Here's the question: at which biaxial strain in the (0001) plane does the band gap of SiO2 (P3_221) reach 7.830 eV, to within 0.006 eV? We answer it with HSE06@PBE calculations in GPAW 26.7.0. One thing to keep in mind is that the structures were relaxed beforehand with a different method, r2SCAN. The runs available to us cover -1, -0.5, 0, +0.5 and +1 %, and nothing in between.

The first run, at 0 %, gives 7.796 eV. The result is too low. To find out which way to go, we need a second point, taken at +1 %, and it comes out at 7.734 eV. Put a straight line through the last two results and it crosses the target around -0.55 %. The closest setting on offer is -0.5 %, which gives 7.826 eV. Close enough to 7.830 eV, and the search ends after three runs.

Below is every run from the steps above, kept in the order they happened.

```
strain (%)  band gap (eV)
0                   7.796
1                   7.734
-0.5                7.826
```